Question: which of 15 crystals of space group P4/m has an elastic constant C11 of 150.0 GPa, within 9.0 GPa? The elastic constant C11 is calculated with MACE-MPA-0 in MACE, one candidate at a time.

Earlier calculations give the volume per atom of each candidate:

```
candidate  volume per atom (Å³)
Sr2HfNbO6                 13.77
Fe5Rh4Ir                  13.72
LaScB4C4                  10.28
Fe5CuRh4                  13.47
CaMnB4C4                  10.30
Na2TaNbO6                 12.38
Li2TaAsO6                 10.63
TaNbAg2O6                 12.68
Co4PdPt5                  14.22
ReWS6                     21.16
Y4AlPd4Bi                 22.61
Sr2HfSnO6                 13.82
HfGe2SnO6                 12.87
Sr2ZrSnO6                 14.08
Co4Ni5Pd                  11.59
```

For crystals of space group P4/m, earlier results suggest that the elastic constant C11 is mostly lower where the volume per atom is larger, so the choice follows the volume per atom.

The first candidate, LaScB4C4, gives 506.2 GPa. The result is too high. Next comes Y4AlPd4Bi, whose volume per atom is larger (22.61 Å³). It gives 104.9 GPa. Linear estimate: a volume per atom of about 21.22 Å³. Nearest remaining candidate ReWS6 (21.16 Å³), result 152.5 GPa. This is the crystal that was wanted, and the search ends.